We want to find the biaxial strain in the (001) plane at which GaMo4Te8 (F-43m) has a density of 7.304 g/cm³, within 0.010 g/cm³. The runs are done with PBE in GPAW. Keep in mind that calculations are available only at -1, 0, +1 and +2 %, so the answer has to be one of these settings.

The first run, at 0 %, gives 7.399 g/cm³. So far the result is too high. Recall that stretching a crystal usually lowers its density. Following that, we try +2 % next and obtain 7.226 g/cm³. From the last two runs, a linear estimate gives roughly +1.1 %. The closest available choice is +1 %, where we find 7.308 g/cm³. The result lies within the tolerance, and we are done.